Finding the biaxial strain in the (001) plane at which Al2O3 (C2/m) reaches a target density

The aim here is to find the biaxial strain in the (001) plane at which the density of Al2O3 (C2/m) equals 3.73 g/cm³ to within 0.01 g/cm³. The calculations use SevenNet-l3i5 as implemented in SevenNet. Calculations are available only at -4.5, -3, -1.5 and 0 %.

The initial run is made at 0 % and gives 3.51 g/cm³.
It is known that stretching a crystal usually lowers its density. Given a result that is too low, the search continued with −3 %, which gave 3.67 g/cm³.
A straight line through the previous two results crosses the target at about −4.1 %. Taking the nearest available setting, −4.5 %, yields 3.73 g/cm³.
This lies within the tolerance, and the search ends after three runs.